To find an electron affinity of 4.2 eV within 0.2 eV among 16 films with (001) faces, candidates are calculated one at a time with PBE0@PBE in GPAW 26.7.0. Before the calculations, each structure was relaxed with PBEsol. From earlier calculations, the candidates have the following band gaps.

```json
[
  {"candidate": "MgTa2O6(001)", "crystal structure": "P4_2/mnm", "film": "13.8 Å", "band gap (eV)": 5.40},
  {"candidate": "SiO2(001)", "crystal structure": "–", "film": "9 Å, O at the surface", "band gap (eV)": 6.33},
  {"candidate": "GeSnO4(001)", "crystal structure": "P-42_1m", "film": "18.3 Å", "band gap (eV)": 2.53},
  {"candidate": "RbCl(001)", "crystal structure": "rock salt", "film": "19.6 Å", "band gap (eV)": 6.84},
  {"candidate": "Mg3Zn2O5(001)", "crystal structure": "Immm", "film": "15.0 Å", "band gap (eV)": 3.77},
  {"candidate": "AgCl(001)", "crystal structure": "–", "film": "11 Å, Ag at the surface", "band gap (eV)": 3.33},
  {"candidate": "AlN(001)", "crystal structure": "–", "film": "10 Å, Al at the surface", "band gap (eV)": 5.11},
  {"candidate": "TaAlO4(001)", "crystal structure": "C2/m", "film": "18.5 Å", "band gap (eV)": 6.45},
  {"candidate": "Al2O3(001)", "crystal structure": "C2/m", "film": "21.9 Å", "band gap (eV)": 5.37},
  {"candidate": "Ir2SbAsS2(001)", "crystal structure": "P2_1", "film": "11.8 Å", "band gap (eV)": 1.62},
  {"candidate": "GeO2(001)", "crystal structure": "P4_12_12", "film": "9.0 Å", "band gap (eV)": 4.81},
  {"candidate": "ZnO(001)", "crystal structure": "rock salt", "film": "6.4 Å", "band gap (eV)": 3.23},
  {"candidate": "LaNbO4(001)", "crystal structure": "I4_1/a", "film": "8.6 Å", "band gap (eV)": 6.70},
  {"candidate": "LiAlO2(001)", "crystal structure": "P4_12_12", "film": "7.8 Å", "band gap (eV)": 6.22},
  {"candidate": "WPbO4(001)", "crystal structure": "I4_1/a", "film": "14.9 Å", "band gap (eV)": 5.05},
  {"candidate": "NaPF6(001)", "crystal structure": "Fm-3m", "film": "7.8 Å", "band gap (eV)": 10.31}
]
```

Earlier results for films with (001) faces show that those with a larger band gap mostly have a smaller electron affinity, which guides the choice.

The search begins with Al2O3(001), with an electron affinity of 3.0 eV.

This is too low, so a crystal with a smaller band gap follows: Mg3Zn2O5(001) (3.77 eV), which gives 2.3 eV.

Against the rule of thumb, Mg3Zn2O5(001) moved the result away from the target. The band gap is evidently not the only factor, and the search goes on. A smaller band gap should raise the result, so Ir2SbAsS2(001) (1.62 eV) is calculated next, giving 4.2 eV.

It is thus the crystal sought, identified after three runs.